The question is which of 11 crystals that contain tantalum has a maximum zone-centre phonon frequency without LO shift of 136 cm⁻¹, within 20 cm⁻¹. The maximum zone-centre phonon frequency without LO shift is calculated with AM05 in VASP, one candidate after the other. The following table gives the known mean nearest-neighbour distance of the candidates. All values are from earlier calculations.

| candidate | structure | mean nearest-neighbour distance (Å) |
|---|---|---|
| TiTaMo2 | P4mm | 2.7123 |
| ScTa | P4/mmm | 2.8525 |
| TaC | rock salt | 2.2179 |
| TaNi2Si2 | I4/mmm | 2.3315 |
| TiTaRu2 | P4/mmm | 2.6552 |
| TaNbRu2 | P4/mmm | 2.6924 |
| HfTa | P4/mmm | 2.8969 |
| TiTaAlW | F-43m | 2.7456 |
| TiTaW2 | P4mm | 2.7216 |
| TiTaNb2 | P4mm | 2.8187 |
| TaNb | P4/mmm | 2.7357 |

Earlier results for crystals that contain tantalum show that those with a larger mean nearest-neighbour distance mostly have a lower maximum zone-centre phonon frequency without LO shift. This guides the choice.

The search begins with TiTaRu2, which gives 279 cm⁻¹. Too high. We pick a candidate with a larger mean nearest-neighbour distance, TiTaNb2 (2.8187 Å). The result is 234 cm⁻¹. This is too high. So a crystal with a larger mean nearest-neighbour distance is next: HfTa, with 2.8969 Å. It gives 99 cm⁻¹. A straight line through the last two results points to a mean nearest-neighbour distance of about 2.8755 Å. So ScTa, with 2.8525 Å, is next. This gives 140 cm⁻¹. The search is complete. This is the crystal it was looking for.